Calculations with PBE+D3(BJ) in GPAW, one candidate at a time, are to find which of 13 point defects in crystals that contain selenium has a change in volume per atom of -1.489 % within 0.200 %. The following table gives, for each candidate, the distance to the site's neighbours obtained in earlier calculations.

```
candidate   crystal structure                                              defect  mean distance to neighbours (Å)
NbWTe2Se2                P3m1                          Cl-doped, cell of 36 atoms                            2.490
GaInSe2                 P-6m2                          Sn-doped, cell of 32 atoms                            2.672
Sn3Se5S                  P3m1                          As-doped, cell of 36 atoms                            2.743
Mo4Se5S3                   Pm                                              10% As                            2.532
TaSe2               CdI2 type  12.5% P, −2.25% biaxial strain in the (0001) plane                            2.462
MoTeSe                  P-6m2                           W-doped, cell of 24 atoms                            2.700
TaWSe3S                  P3m1                           I-doped, cell of 24 atoms                            2.821
TiPtTe2Se2               P3m1                                            8.33% Bi                            2.737
Ga4SeS3                  P3m1                           C-doped, cell of 32 atoms                            1.977
W4Te3Se5                 P3m1                          As-doped, cell of 36 atoms                            2.551
Al4TeSe2S                P3m1                          As-doped, cell of 32 atoms                            2.416
Ga2SeS                  P-6m2                          Bi-doped, cell of 32 atoms                            2.708
VMoSe2S2                 P3m1                                              25% Bi                            2.713
```

Among point defects in crystals that contain selenium, a larger distance to the site's neighbours has mostly come with a larger change in volume per atom in earlier results, which guides the selection. The search starts with As-doped W4Te3Se5, which gives -1.135 %. Too high. Moving to a smaller distance to the site's neighbours, the next candidate is Mo4Se5S3 with 10% As (2.532 Å), which gives -1.368 %. With this value inside the tolerance, the search is complete after two runs.